You wanted to know at which share of Cd replaced by Zn Cd5HgS6 (Pm) has a maximum zone-centre vibration frequency of 334 cm⁻¹, to within 2 cm⁻¹. I ran MACE-MPA-0+D3(BJ) in MACE at several settings to find out. The setup allows runs at 20, 60, 80 and 100 %, but not at any other setting.

The first run, at 60 %, gave 314 cm⁻¹.

The value was below the target, so I added a run at 80 % to see the direction. That gave 327 cm⁻¹.

Drawing a straight line through the last two results puts the target near 91 %, so I went to the closest setting, 100 %, and got 335 cm⁻¹.

Since that falls inside the tolerance, no further runs were needed. In total it took three runs.

The table that follows lists the same runs again, in the order in which they were made.

| share replaced (%) | max. vibration at Γ (cm⁻¹) |
|---|---|
| 60 | 314 |
| 80 | 327 |
| 100 | 335 |